### A search for band gap among crystals that contain tellurium

Here we search 15 crystals that contain tellurium for a band gap of 0.7 eV, to within 0.1 eV. Each candidate is calculated in turn with RPBE, using GPAW. Before these calculations, the crystal structures were relaxed with r2SCAN.

Each candidate's mean atomic mass is already available. Here they are.

```
candidate,mean atomic mass (u)
ZnHgSnTe3 (Cm),128
Sn2Te3Se (Pm),117
MgGe2TeO6 (Fm-3m),39
Sr2CuTeO6 (I4/m),46
Cd4Te3Se (Pmm2),114
MgZnHgTe3 (Cm),112
MgCd2TeO6 (Fm-3m),47
Ba2GeTe2Se2 (P2_1/m),109
Rb2Te (antifluorite),100
CdPbTeSe (R3m),132
SiGeSnTe6 (Cc),109
K2Te (antifluorite),69
ZnBeHgTe3 (Cm),110
Sr2MgTeO6 (Fm-3m),42
Ba4Ge2Te3Se4S (Pm),102
```

Previous results for crystals that contain tellurium point to a simple pattern. Where the mean atomic mass is higher, the band gap is mostly smaller, and the search follows that.

1. Candidate one is Ba2GeTe2Se2, and it gives 1.0 eV.
2. Above target. Next is Sn2Te3Se, chosen for its higher mean atomic mass (117 u), and it gives 0.0 eV.
3. That is too low, so a crystal with a lower mean atomic mass is next: ZnBeHgTe3, whose mean atomic mass is 110 u. It gives 1.1 eV.
4. That is too high, so a crystal with a higher mean atomic mass is next: Cd4Te3Se, whose mean atomic mass is 114 u. It gives 0.7 eV.

This is the crystal we were looking for, found after four runs.